# Tuning the lattice parameter a of GeN2 (Pa-3) by pressure

Runs with PBEsol in VASP are used to pin down the pressure at which the lattice parameter a of GeN2 (Pa-3) equals 4.632 Å, to within 0.005 Å. Worth bearing in mind that runs are limited to 0, 5, 10, 15 and 20 GPa.

The first run, at 0 GPa, gives 4.684 Å.

Because pressure usually shortens the lattice parameters, and the current value is too high, 10 GPa is the setting to try next. It gives 4.629 Å.

Inside the tolerance, so no further runs are needed. Two runs in all.